**Setting the in-plane stress of Sr2HfTiO6 (Amm2) through the biaxial strain in the (001) plane**

The in-plane stress of Sr2HfTiO6 (Amm2) should reach 4.22 GPa, within 0.50 GPa. The biaxial strain in the (001) plane needed for this is found from SevenNet-0 calculations in SevenNet 0.13.0. Calculations are available only at the following settings: -2, -1, +1 and +2 %.

At -2 %, the first run yields -6.35 GPa.

It is known that more stretching needs more tensile stress. As the value is too low, the search moves to +1 % and obtains 2.87 GPa.

Moving further in the same direction, the run at +2 % gives 5.58 GPa.

Neither +1 % nor +2 % gives a result within the tolerance, although the target of 4.22 GPa lies between their results and no setting exists between them. The closer of the two is +1 %, with 2.87 GPa. Linear interpolation puts the target near +1.5 %.